### Finding the biaxial strain in the (100) plane at which Ta2O5 (Cmmm) reaches a target volume per atom

The aim of this numerical experiment is to find the biaxial strain in the (100) plane at which the volume per atom of Ta2O5 (Cmmm) reaches 14.044 Å³, within 0.010 Å³, using r2SCAN calculations in VASP. The setup permits computations at -0.5, 0, +0.5 and +1 %, and no further settings are included in the series.

We begin at 0 %, where the calculation yields 13.858 Å³.

As the current result is too low and stretching a crystal usually gives it more volume, the search continues on the side this indicates, with +0.5 %. That run gives 13.949 Å³.

From a straight line through the last two points, the target should lie at about +1.02 %. The closest setting that can be used is +1 %, which yields 14.039 Å³.

The result therefore agrees with the target of 14.044 Å³ within the tolerance, and no further runs are needed.

All calculations made in the course of this search appear in the table below, in the order in which they were run.

| strain (%) | volume per atom (Å³) |
|---|---|
| 0 | 13.858 |
| 0.5 | 13.949 |
| 1 | 14.039 |